In this example we had 10 crystals of the CsCl type and wanted to find one with a linear thermal expansion coefficient at 300 K of 12.91 ×10⁻⁶/K, within 0.90 ×10⁻⁶/K. We calculated the linear thermal expansion coefficient at 300 K with PBEsol in Quantum ESPRESSO, one candidate at a time. Before starting, we collected the shear modulus of every candidate from earlier calculations, as shown in the following table.

```
candidate,shear modulus (GPa)
RbBr,9.84
CaHg,23.79
GaCo,75.70
BePd,72.23
GaNi,47.64
TiRe,85.99
ReW,146.48
YRh,37.36
MgTl,5.94
AlRu,116.00
```

Among crystals of the CsCl type, a higher shear modulus had mostly gone together with a smaller linear thermal expansion coefficient at 300 K in earlier results. This pattern helped us decide which candidate to try.

Our first calculation was for ReW, which gave 6.09 ×10⁻⁶/K. Since the value was too low, the next candidate needed a lower shear modulus. We took TiRe (85.99 GPa), which gave 6.24 ×10⁻⁶/K. The result was below the target. We therefore picked BePd, with a lower shear modulus of 72.23 GPa, and got 10.79 ×10⁻⁶/K. The last value was too low, so we looked for a lower shear modulus. With 47.64 GPa, GaNi fit, and it gave 16.93 ×10⁻⁶/K. This search did not find a crystal, and it is worth seeing why it stopped. The results so far, read through the search rule, placed the wanted shear modulus between 47.64 GPa and 72.23 GPa, and no untried candidate lay in that range. The closest one was BePd, with 10.79 ×10⁻⁶/K. In total the search took four runs.